### Finding the share of Cl replaced by Br that gives ZrCl4 (P2/c) the wanted mean nearest-neighbour distance

We searched for the share of Cl replaced by Br that brings the mean nearest-neighbour distance of ZrCl4 (P2/c) to 2.3926 Å within 0.0080 Å, calculating each setting with PBE+D3(BJ) in VASP 6.6.1. The available runs are restricted to 0, 37.5, 62.5, 87.5 and 100 %, and intermediate settings were not computed.

At 87.5 %, the starting point, the result is 2.5371 Å. The value is above the target, but a single run gives no direction, so we tried 37.5 % next and obtained 2.4432 Å. The last two runs, joined by a straight line, suggest roughly 11 %, and the nearest setting we could use, 0 %, yields 2.3951 Å. The target, 2.3926 Å, is thus reached within the tolerance after three runs, and the search ends.